**Which of the films with (001) faces that contain oxygen has the band gap we want**

Finding which of the 15 films with (001) faces that contain oxygen has a band gap of 3.577 eV, within 0.100 eV, meant calculating the candidates one after the other, which I did with PBEsol in Quantum ESPRESSO.

From earlier calculations, the mean nearest-neighbour distance of each candidate is already known, as the table below shows.

```
candidate       crystal structure                     film  mean nearest-neighbour distance (Å)
MoPbO4(001)                I4_1/a                    9.0 Å                               1.9002
Al2O3(001)                   C2/m                    5.5 Å                               1.7530
NiO(001)                rock salt                   10.2 Å                               1.9768
SiO2(001)                P4_32_12                    7.0 Å                               1.5801
Li2TiInO4(001)                  –   8 Å, In at the surface                               1.9767
Ba2RuO4(001)               I4/mmm                   13.3 Å                               2.2077
La2CdSnO6(001)             P2_1/c                   12.0 Å                               2.1321
Al2Ge2O7(001)                C2/c                   13.7 Å                               1.7488
TiO2(001)                I4_1/amd                    9.6 Å                               1.9275
ZrHfO4(001)                P2_1/c                    5.4 Å                               1.9621
GeO2(001)                P4_12_12                   10.8 Å                               1.7278
LiGaO2(001)              I4_1/amd                    4.3 Å                               1.9908
SbO2(001)                    C2/c                    9.1 Å                               1.9746
Sr2PdO3(001)                    –  13 Å, Sr at the surface                               2.1679
HfO2(001)                  P2_1/c                    7.8 Å                               1.9881
```

Among films with (001) faces that contain oxygen, a larger mean nearest-neighbour distance has mostly gone with a smaller band gap in earlier results, which helped decide which candidate to try.

My first choice was Li2TiInO4(001), and its band gap turned out to be 0.000 eV. To bring the value up, the next candidate needed a smaller mean nearest-neighbour distance, so I took SiO2(001) (1.5801 Å), which gave 3.591 eV. That matches 3.577 eV, so this crystal is the one the search was after.